Finding the biaxial strain in the (001) plane at which Ba2TiSnO6 (P4/mmm) reaches a target volume per atom

The task is to find the biaxial strain in the (001) plane at which Ba2TiSnO6 (P4/mmm) has a volume per atom of 13.85 Å³, to within 0.01 Å³. Calculations with CHGNet 0.3.0, performed in the chgnet package, provide the answer. Calculations can be carried out only at the following settings: -1.5, -1, -0.5 and 0 %.

Starting at 0 %, the value comes out as 13.93 Å³. Because the current value is too high and stretching a crystal usually gives it more volume, the setting is moved accordingly. The run at -1 % gives 13.77 Å³.

A linear estimate from the last two runs places the target near -0.50 %. We therefore run at -0.5 %, the closest setting available, and obtain 13.85 Å³. This agrees with the target of 13.85 Å³ within the tolerance, which concludes the search after three runs.